## Finding the biaxial strain in the (001) plane at which MgO (rock salt) reaches a target in-plane stress

At which biaxial strain in the (001) plane does the in-plane stress of MgO (rock salt) come to 4.151 GPa, within 0.800 GPa? This was determined from PBEsol calculations in VASP. Only the settings -2.4, -1.2, +1.2 and +2.4 % are accessible in the present set of runs.

A first calculation at -1.2 % results in -4.364 GPa. At this stage the result was too low. It is known that more stretching needs more tensile stress, so +2.4 % was chosen next, giving 6.902 GPa. A straight line through the last two runs reaches the target at about +1.5 %. The nearest available setting, +1.2 %, gives 3.727 GPa. Since this result is within the tolerance, no further runs were needed. In total, the search took three runs.